For C4S3Cl4 (P-1), the biaxial strain in the (001) plane that gives a volume per atom of 23.016 Å³ within 0.050 Å³ is determined with HSE06+D3, using VASP. Only the settings -1.5, -0.75, 0, +0.75 and +1.5 % are available for runs.

A value of 22.631 Å³ results from the initial run at 0 %.
The value obtained so far is too low. Since stretching a crystal usually gives it more volume, +0.75 % was run next, and 22.889 Å³ was obtained.
The direction of the last step was correct, though not sufficient. At +1.5 %, further along, 23.158 Å³ is obtained.
23.016 Å³ is bracketed by the results for +0.75 % and +1.5 %, two neighbouring settings, but neither result is within the tolerance, so no setting is found. The nearest result, 22.889 Å³, was obtained for +0.75 %. Interpolation along a straight line between the two gives about +1.10 %.